Our task is to find the strain along [110] under uniaxial stress at which Sr2TiSnO6 (Fm-3m) has a density of 5.475 g/cm³, within 0.004 g/cm³. We shall do this by running PET-OMat-S calculations in UPET 0.3.1. Runs are possible at 0, +1, +2 and +3 %, and at no other settings in between or beyond these.

Starting at 0 %, we obtain 5.559 g/cm³.

At the moment the value is too high. It helps to recall that stretching a crystal usually lowers its density. Following this, we choose +2 %, and the result is 5.504 g/cm³.

A linear estimate from the last two runs points to about +3.1 %. The nearest setting we can use is +3 %, and it gives 5.476 g/cm³.

The result is close enough to the target value of 5.475 g/cm³, so no further runs are needed.